The aim here is to find which of 11 crystals of space group I-4 has a bulk modulus of 111 GPa within 3 GPa, calculating the bulk modulus with SevenNet-0 in SevenNet 0.13.0 for one candidate at a time. Earlier calculations give the volume per atom of every candidate, and these values are collected in the following table.

```
candidate   volume per atom (Å³)
La2NbVO8                  14.193
HfZn4SiO8                 12.962
Cd4SiGeO8                 14.750
Cd2SiGeP4                 22.459
SiGeSn2O8                 10.469
MgZnGaCuS4                20.348
ZnAgAsO4                  15.583
AlIn4As5                  28.305
AlIn4Sb5                  35.259
Si9C                      18.055
TlCu2BSe4                 21.707
```

The choice of candidates was guided by a trend seen earlier for crystals of space group I-4: where the volume per atom is larger, the bulk modulus is mostly lower. Cd4SiGeO8 is taken first, and its bulk modulus comes to 75 GPa. Being too low, the result leads to SiGeSn2O8, a candidate with a smaller volume per atom of 10.469 Å³. Its calculation gives 180 GPa. From a straight line through the last two results, the target should lie at a volume per atom of about 13.282 Å³. Among the remaining crystals, HfZn4SiO8, at 12.962 Å³, is closest and gives 113 GPa. This is the crystal the search was looking for, so no further candidates were examined.